Searching among crystals of space group R3 for a chosen maximum zone-centre phonon frequency without LO shift

The question here is which of 11 crystals of space group R3 has a maximum zone-centre phonon frequency without LO shift of 325 cm⁻¹, to within 40 cm⁻¹. I calculated the maximum zone-centre phonon frequency without LO shift of the candidates one after another with SevenNet-0, using SevenNet. The mean atomic mass of each candidate is already known and is listed in the table below.

| candidate | mean atomic mass (u) |
|---|---|
| Fe4Si3Sn | 53.29 |
| TaWMoP3 | 92.28 |
| TaNbH2O6 | 37.19 |
| TaNbAg2O6 | 58.56 |
| ZnCuSn2O6 | 46.23 |
| AlGaIn2Se6 | 80.02 |
| Ba3CaMg2B3O9F3 | 34.96 |
| LuAlGa2O6 | 43.74 |
| V3AlO6 | 27.58 |
| HfZn2PbO6 | 61.24 |
| TaMnMoP3 | 70.79 |

Earlier results for crystals of space group R3 show that those with a higher mean atomic mass mostly have a lower maximum zone-centre phonon frequency without LO shift. I used this trend to guide the choice of candidates.

I began with ZnCuSn2O6 and found a maximum zone-centre phonon frequency without LO shift of 557 cm⁻¹.

With the result too high, I selected TaNbAg2O6, which has a higher mean atomic mass of 58.56 u. It yielded 889 cm⁻¹.

The result for TaNbAg2O6 moved away from the target, contrary to the rule of thumb, so the mean atomic mass is evidently not all that matters. I continued the search nonetheless. Since the result is above the target, the next candidate was TaWMoP3, with a higher mean atomic mass of 92.28 u. This gave 323 cm⁻¹.

The crystal thus meets the criterion, and the search was complete after three runs.